## Selection among crystals with the zinc-blende structure by effective hole mass

Target: effective hole mass = 0.119 mₑ ± 0.009 mₑ. Candidates: 8 crystals with the zinc-blende structure. Method: LDA in PySCF, one candidate per run. The atomic positions and cell shapes come from an earlier relaxation with PBEsol. The minimum direct gap of each candidate is known from earlier calculations and is listed below.

```
candidate  minimum direct gap (eV)
BP                            3.44
InP                           0.41
AlP                           3.06
GaN                           1.73
GaP                           1.60
BN                            8.72
CdTe                          0.61
BAs                           3.34
```

The choice is guided by earlier results for crystals with the zinc-blende structure, in which a larger minimum direct gap was mostly accompanied by a larger effective hole mass.

BAs is calculated first. Its effective hole mass is 0.239 mₑ. Since the value lies above the target, CdTe is chosen for its smaller minimum direct gap of 0.61 eV. It yields 0.124 mₑ. This crystal is the one sought, and the search ends after two runs.